Our goal is a crystal with a band gap of 1.086 eV, allowing 0.100 eV either way. There are 15 crystals that contain silver to choose from, and each calculation, done with HSEsol in the unnamed plane-wave code, covers one of them. The structures used here were relaxed beforehand with PBEsol.

The candidates and their known mean atomic mass are as follows.

```
candidate           mean atomic mass (u)
Ag2O (Pn-3m)                          77
Na2Ag3Cl5 (C2/m)                      55
ZnAg2O4 (I4_1/a)                      49
LiCuAg2Se2 (P-6m2)                    74
LaAgTeO (P3m1)                        98
InAgO2 (R-3m)                         64
Ag5BiS4Cl2 (Amm2)                     79
YAgTeO (P3m1)                         85
InAgTeO (P3m1)                        92
In2Ag3BiO6 (C2/m)                     72
CrAg2O4 (Cmcm)                        47
Ag5PS4Cl2 (Amm2)                      64
KAgO (I4/mmm)                         54
LaTa2AgO7 (I-4m2)                     66
AgBiF4 (Cmmm)                         65
```

Earlier results for crystals that contain silver show that those with a higher mean atomic mass mostly have a smaller band gap. We use this to guide the choice.

As a first try we take AgBiF4. The calculated band gap is 3.185 eV.

That's above the target. Next is InAgTeO, whose mean atomic mass is higher at 92 u, and it gives 0.000 eV.

A linear estimate from the last two results suggests a mean atomic mass of roughly 83 u. We take YAgTeO, whose mean atomic mass of 85 u is nearest, and get 0.000 eV.

Being below the target, the result points to a lower mean atomic mass. For In2Ag3BiO6 (mean atomic mass 72 u), the calculation gave 2.927 eV.

A straight line through the last two results puts the target at a mean atomic mass of about 80 u. Of the remaining candidates, Ag5BiS4Cl2 comes nearest (79 u), and it gives 0.560 eV.

From the last two results, a straight line points to a mean atomic mass of about 77 u. Among those left, Ag2O is closest with 77 u. The calculation gives 1.155 eV.

So this crystal is the one we were looking for.